For NiRuWMo (Pmm2), the strain along [010] under uniaxial stress is sought at which the transverse strain equals 0.50 % to within 0.05 %. The calculations use PBEsol in VASP. Calculations are possible at -1.6, -0.8, +0.8 and +1.6 % and at no other settings.

Starting at −0.8 %, the result is 0.26 %.

As a crystal that is stretched in one direction usually shrinks across it, and the present result is too low, the setting −1.6 % lies on the appropriate side. Its run gives 0.52 %. This is within the tolerance, and the search ends here.